There are 10 crystals that contain antimony to choose from. We look for one with a mean nearest-neighbour distance of 2.202 Å, within 0.030 Å, calculating one candidate at a time with PBEsol in VASP 6.6.1.

The candidates and their known mean atomic masses appear in the table.

| candidate | mean atomic mass (u) |
|---|---|
| Sb2Se5 (Fdd2) | 91 |
| In10Sb3As6P (P1) | 100 |
| AlFeSb2O6 (C2/m) | 42 |
| AlGaIn3Sb5 (R3m) | 105 |
| Cs4Sb3Cl3 (Cm) | 100 |
| AlSb2AsP2 (I-4m2) | 68 |
| TaNbSb4 (P2/c) | 127 |
| Sb2Se (I4_1/amd) | 107 |
| Al4SbAs2P (P-42m) | 51 |
| GeSb2Se4 (R-3m) | 90 |

Earlier results for crystals that contain antimony show that those with a higher mean atomic mass mostly have a larger mean nearest-neighbour distance. This trend guides the choice of the next candidate.

A first calculation for In10Sb3As6P gives a mean nearest-neighbour distance of 2.649 Å.

This is too high, so a crystal with a lower mean atomic mass comes next. It is AlSb2AsP2, with a mean atomic mass of 68 u, and it gives 2.522 Å.

The next candidate, AlFeSb2O6, has a lower mean atomic mass of 42 u, since the last result was too high. It gives 1.923 Å.

Through the two latest results we draw a straight line, which meets the target near a mean atomic mass of 54 u. We take Al4SbAs2P, with 51 u, and obtain 2.452 Å.

The search ends without a match. On the results so far and the rule that guided the search, the wanted crystal should have a mean atomic mass between 42 u and 51 u. None of the untried candidates lies in that range. The closest result was that of Al4SbAs2P, at 2.452 Å.